# Target density among crystals that contain boron

The search covers 13 crystals that contain boron and looks for a density of 3.46 g/cm³ within 0.20 g/cm³. Each candidate is calculated in turn with LDA in VASP. Known mean atomic mass for all candidates:

```
candidate    structure  mean atomic mass (u)
Al2InBAs4          R3m                 59.91
LiBS2             P3m1                 20.47
CoNiB2            Amm2                 34.81
MgTiB4          P6/mmm                 19.24
GaInBN3           P3m1                 39.56
InBSb2             R3m                 92.29
BAs        zinc blende                 42.87
LiNiBC          P4/nmm                 22.11
TiB2            P6/mmm                 23.16
AlB3PN3           Pmm2                 16.55
ScBN2             R-3m                 20.95
AuBS2            I-42d                 67.97
InBSbAs            R3m                 80.58
```

Within crystals that contain boron, candidates with a higher mean atomic mass have mostly shown a higher density in earlier results, which directs the selection.

Al2InBAs4 comes first and gives 4.65 g/cm³.

To lower the result, BAs is tried, with a lower mean atomic mass of 42.87 u. It gives 5.32 g/cm³.

For BAs, the result moved the wrong way despite its mean atomic mass, so the rule of thumb is not exact. The search goes on. Since the value is too high, the next candidate is AlB3PN3, whose mean atomic mass is lower (16.55 u). Result: 2.52 g/cm³.

A straight line through the last two results puts the target at a mean atomic mass of about 25.39 u. Of the remaining candidates, TiB2 comes nearest (23.16 u) and gives 4.68 g/cm³.

From a straight line through the last two runs, the target lies near a mean atomic mass of 19.43 u. MgTiB4 (19.24 u) is nearest among the rest and gives 3.65 g/cm³.

This crystal is the match, found after five runs.